## Which of the crystals that contain sulfur has the wanted effective electron mass

Target: an effective electron mass of 0.09 mₑ, within 0.02 mₑ. Candidates: 12 crystals that contain sulfur. Each is calculated in turn with rVV10 in the unnamed plane-wave code. From earlier calculations, the band gap is known for every candidate:

```json
[
  {"candidate": "GeSnBi2Sb2S8", "structure": "R3m", "band gap (eV)": 0.56},
  {"candidate": "Ge2SeS", "structure": "P2_1/c", "band gap (eV)": 1.08},
  {"candidate": "As4Te4SeS", "structure": "P2/m", "band gap (eV)": 0.36},
  {"candidate": "Ga2SeS4", "structure": "C2/m", "band gap (eV)": 1.18},
  {"candidate": "WMo3S8", "structure": "P-6m2", "band gap (eV)": 0.82},
  {"candidate": "Pt3SnS8", "structure": "P-3m1", "band gap (eV)": 0.53},
  {"candidate": "Ga2Se3S2", "structure": "Cm", "band gap (eV)": 0.87},
  {"candidate": "InS", "structure": "R-3m", "band gap (eV)": 0.33},
  {"candidate": "In2SiS3", "structure": "P-1", "band gap (eV)": 1.43},
  {"candidate": "Ge2SeS", "structure": "P1", "band gap (eV)": 1.09},
  {"candidate": "Ga2S5", "structure": "C2/m", "band gap (eV)": 1.23},
  {"candidate": "Hg3BiSbS2Cl8", "structure": "Cm", "band gap (eV)": 2.66}
]
```

For crystals that contain sulfur, earlier results link a larger band gap to a larger effective electron mass in most cases, which helps pick the next candidate. GeSnBi2Sb2S8 comes first. Its effective electron mass is 0.26 mₑ. Above the target. InS has a smaller band gap, 0.33 eV, and gives 0.09 mₑ. This is the crystal that was looked for, so the search ends.